The question here is at which biaxial strain in the (001) plane the volume per atom of CoNiGe2 (Pmn2_1) reaches 12.975 Å³, to within 0.020 Å³. We answer it with PET-OMAD-S calculations in UPET. The set of possible runs is fixed: -2, -1, 0, +1 and +2 %.

A first calculation at 0 % yields 12.886 Å³. The current value is too low. It is known that stretching a crystal usually gives it more volume, so +1 % is the sensible next step. The run at +1 % gives 12.963 Å³. That is close enough to the target of 12.975 Å³, and the search stops after two runs.